## How pressure controls the density of MnNiAsBr (P3m1)

Goal of this search: a density of 7.6 g/cm³ for MnNiAsBr (P3m1), with a tolerance of 0.1 g/cm³. The setting varied is pressure. Calculations use PBEsol in VASP 6.6.1. For this search, the available settings are 0, 4, 8, 12 and 16 GPa. Values in between cannot be calculated.

At 0 GPa, the first run gives 6.6 g/cm³.

Here the result is too low. It is known that pressure raises the density. Following this, we try 8 GPa. It yields 7.3 g/cm³.

Next comes a linear estimate. The last two runs point to about 11.4 GPa. At 12 GPa, the closest setting, the result is 7.6 g/cm³.

That is close enough to 7.6 g/cm³. The search stops after three runs.